This section describes how I searched 14 crystals that contain scandium for an effective hole mass of 1.728 mₑ (within 0.050 mₑ), computing the effective hole mass for each candidate in turn with PBEsol in the unnamed plane-wave code.

From earlier calculations, I have the following values of band gap for the candidates.

```json
[
  {"candidate": "Y3ScAl4In4N12 (P3m1)", "band gap (eV)": 1.509},
  {"candidate": "ScNbO4 (I4_1/a)", "band gap (eV)": 3.358},
  {"candidate": "YSc2In2N5 (R3m)", "band gap (eV)": 1.173},
  {"candidate": "Sc4Ga3N7 (C2/m)", "band gap (eV)": 0.605},
  {"candidate": "ScIn3N4 (P3m1)", "band gap (eV)": 0.575},
  {"candidate": "Y2ScBN4 (Cm)", "band gap (eV)": 1.697},
  {"candidate": "LuYSc2O6 (Imm2)", "band gap (eV)": 3.390},
  {"candidate": "LaSc2BiO6 (R3)", "band gap (eV)": 2.979},
  {"candidate": "Sc3Al3Ga2In3BN12 (P3)", "band gap (eV)": 1.278},
  {"candidate": "YScIn2N4 (R-3m)", "band gap (eV)": 1.910},
  {"candidate": "ScBN2 (Pmc2_1)", "band gap (eV)": 1.240},
  {"candidate": "LaSc2S4Cl (P4/mmm)", "band gap (eV)": 0.681},
  {"candidate": "ScAlBi2O6 (P-6m2)", "band gap (eV)": 1.150},
  {"candidate": "LaSc2S4Br (P4/mmm)", "band gap (eV)": 0.682}
]
```

I picked the next candidate using a trend seen in earlier results for crystals that contain scandium, where those with a larger band gap mostly also have a larger effective hole mass.

Starting with ScIn3N4, I obtain 0.312 mₑ. Since the result falls short of the target, the next candidate has a larger band gap. I took YSc2In2N5 (1.173 eV) and obtained 0.409 mₑ. Because this is too low, I picked Y2ScBN4 next, with a larger band gap (1.697 eV). The calculation yields 1.694 mₑ. With this result, the crystal meets the target value 1.728 mₑ, and no further candidates were needed.